# Screening crystals that contain indium by maximum zone-centre phonon frequency without LO shift

The aim is to find, among 10 crystals that contain indium, a crystal whose maximum zone-centre phonon frequency without LO shift comes to 358 cm⁻¹ within 20 cm⁻¹. The maximum zone-centre phonon frequency without LO shift of one candidate at a time is calculated with r2SCAN in the unnamed plane-wave code.

The following table lists the candidates together with their mean nearest-neighbour distance, which earlier calculations had already provided.

| candidate | structure | mean nearest-neighbour distance (Å) |
|---|---|---|
| GaIn3N4 | P-43m | 2.044 |
| InCu2Au | P3m1 | 2.605 |
| InBi2BrO4 | P4/mmm | 2.389 |
| In2S3 | I4_1md | 2.437 |
| GaIn3Sb4 | R3m | 2.768 |
| GaInCdO4 | R3m | 2.036 |
| GaInN2 | R-3m | 2.190 |
| CuInS2 | P-4m2 | 2.357 |
| Sr3TaIn3Si2O14 | P321 | 1.905 |
| TaInO4 | P2/c | 1.962 |

Earlier results for crystals that contain indium show that those with a larger mean nearest-neighbour distance mostly have a lower maximum zone-centre phonon frequency without LO shift, and this guided the choice of candidates. The search begins with InCu2Au, and the calculation gives 219 cm⁻¹. To bring the value up, the search turns to In2S3, which has a smaller mean nearest-neighbour distance of 2.437 Å. Its result is 353 cm⁻¹. With this the search ended, since this crystal meets the target of 358 cm⁻¹, after two runs in total.